The search covers 14 crystals that contain tin, with a target volume per atom of 31.26 Å³ and a tolerance of 0.50 Å³. The volume per atom of one candidate at a time is calculated with r2SCAN+D3(BJ) in VASP.

The candidates and their known mean atomic mass are as follows.

```
candidate                  mean atomic mass (u)
Ge5Sn3 (Pm)                                89.9
TiSn3Se7S (Pm)                             82.4
Nb2Sn2SeS7 (P3m1)                          60.6
TaSnSe2S2 (Pm)                             87.0
W3SnTe5Se3 (Pm)                           128.8
SrSnO3 (cubic perovskite)                  50.9
MoSn3S8 (P-6m2)                            59.0
Hg2GeSnO5 (P3m1)                           74.7
Si3SnC4 (Pmm2)                             31.4
WSnS4 (P-3m1)                              71.8
SnPbO2 (P4mm)                              89.5
HfSn2Se5S (Cm)                             93.6
ZrHfSnTe6 (P3m1)                          128.2
GeSn3Se8 (P-3m1)                           88.4
```

The choice of candidates follows a trend seen in earlier results for crystals that contain tin, where a higher mean atomic mass mostly goes with a larger volume per atom. The calculation for Si3SnC4, chosen first, gives a volume per atom of 11.46 Å³. With the result too low, the search turns to a higher mean atomic mass. ZrHfSnTe6, with 128.2 u, gives 31.55 Å³. The result agrees with the target of 31.26 Å³ within the tolerance. The search ends with this crystal.